Locating a specified longitudinal speed of sound among crystals of four elements

For 11 crystals of four elements, the longitudinal speed of sound is calculated with WC in SIESTA 5.4.2, candidate by candidate, until one reaches 3.430 km/s within 0.090 km/s.

The table below collects the volume per atom of all candidates, as obtained in earlier calculations.

```
candidate           volume per atom (Å³)
TaNbAl2O8 (Cm)                    11.861
Ba2ZrPbO6 (P4/mmm)                15.325
AlIn2SbAs2 (Imm2)                 28.842
ZnCdSn2Sb4 (I-4)                  33.354
Al2CuAuSe4 (I-4)                  23.132
Na2YTe2F (Cmmm)                   27.913
Ti2SnPbO6 (I4mm)                  12.716
MgZnCd2O4 (P-4m2)                 14.003
InTlAg2S4 (I-4)                   24.778
NaLiCu2Se2 (P4mm)                 17.579
Mg2HgTe2Se (P3m1)                 31.900
```

In crystals of four elements, the longitudinal speed of sound is mostly lower when the volume per atom is larger, as earlier results show. The search uses this trend to pick candidates.

1. For MgZnCd2O4, the first candidate, the result is 5.099 km/s.
2. The result is too high, so the next candidate has a larger volume per atom: Al2CuAuSe4, with 23.132 Å³. It gives 4.016 km/s.
3. A straight line through the last two results puts the target at a volume per atom of about 28.072 Å³. Of the remaining candidates, Na2YTe2F comes nearest, at 27.913 Å³, and gives 4.013 km/s.
4. To lower the result, the search moves to a larger volume per atom, choosing Mg2HgTe2Se (31.900 Å³). Its result is 3.378 km/s.

This crystal is the one that was looked for, and the search ends after four runs.